Target for TiPtSiGe (Pmc2_1): a density of 8.52 g/cm³, within 0.02 g/cm³. I vary the biaxial strain in the (001) plane and calculate each setting with r2SCAN in VASP. My calculations are restricted to 0, +1.5, +3 and +4.5 %, so the answer has to come from those runs.

Starting point: 0 %, giving 8.86 g/cm³. The value so far is too high. Since stretching a crystal usually lowers its density, I moved to +1.5 %, which gives 8.75 g/cm³.

A straight line through the last two runs reaches the target at about +4.6 %. The nearest available setting is +4.5 %, which gives 8.51 g/cm³. That is inside the tolerance, and I need no further runs.

The table below gives every run in the order it was made.

| strain (%) | density (g/cm³) |
|---|---|
| 0 | 8.86 |
| 1.5 | 8.75 |
| 4.5 | 8.51 |